# Finding the shear strain ε_xy that gives GaSb (zinc blende) the wanted energy above the undeformed crystal

To find at which shear strain ε_xy the energy above the undeformed crystal of GaSb (zinc blende) comes to 5.6 meV/atom, within 0.3 meV/atom, we ran calculations with PBEsol in the unnamed code. The available settings are limited to +0.29, +0.57, +0.86, +1.14, +1.43, +1.71 and +2 %, and no runs are possible between or beyond them.

Starting at +0.29 %, the calculation gives 0.1 meV/atom. The value so far is too low. Since the energy rises as the crystal is deformed further, the next run moves to +0.57 %, which gives 0.5 meV/atom. The value approached the target without reaching it, so the next run moves on to +1.14 %. It gives 1.8 meV/atom. The last step went the right way but not far enough, so the next run is at +1.43 %, further on. It gives 2.9 meV/atom. Going the same way, further than before, the run at +2 % gives 5.6 meV/atom. With this result inside the tolerance, the search for 5.6 meV/atom is complete after five runs.